**Finding the share of Te replaced by Se at which Te (Pm-3m) reaches a given volume per atom**

To find the share of Te replaced by Se that gives Te (Pm-3m) a volume per atom of 21.709 Å³ within 0.500 Å³, I ran PBEsol calculations in VASP 6.6.1. The setup allows runs at 0, 37.5, 50, 75 and 100 % and at no other settings.

Run one, at 0 %: 31.258 Å³. With the first run at the limit of the range giving a value that was too high, every remaining setting lies on one side of it. Next in line was 50 %, which gave 26.421 Å³.

The last two runs give a linear estimate of about 99 %. The next run is at 100 %, the nearest setting, and gives 21.637 Å³. This meets the target of 21.709 Å³ within the tolerance, and the search stops after three runs.

All runs described above are listed below in the order they were made.

| share replaced (%) | volume per atom (Å³) |
|---|---|
| 0 | 31.258 |
| 50 | 26.421 |
| 100 | 21.637 |